At which biaxial strain in the (100) plane does the density of Cd4TeSeS2 (Amm2) come to 5.521 g/cm³, within 0.010 g/cm³? I settle this with Stillinger-Weber calculations in LAMMPS. The set of settings I can compute is fixed to -1.6, -0.8, 0, +0.8 and +1.6 %, and no other setting can be checked.

My first calculation is at 0 %, with a result of 5.405 g/cm³.

The result so far is too low. Since stretching a crystal usually lowers its density, I move to -1.6 %, which gives 5.520 g/cm³. The result lies within the tolerance. I end the search after two runs.